At which biaxial strain in the (001) plane does the band gap of SiO2 (rutile) reach 4.82 eV, within 0.04 eV? We answer this with PBE calculations in VASP. Our choice is restricted to -3, -1.5, 0, +1.5 and +3 %, because these are the only settings at which a run can be done.

We start at 0 % and obtain 5.01 eV. Since the result is too high and one run gives no direction, we add a run at -1.5 %. It gives 5.26 eV. Fitting a straight line through the last two results gives about +1.1 %. The next run is at +1.5 %, as close as we can get, and it gives 4.80 eV. This is close enough to 4.82 eV, so the search is complete after three runs.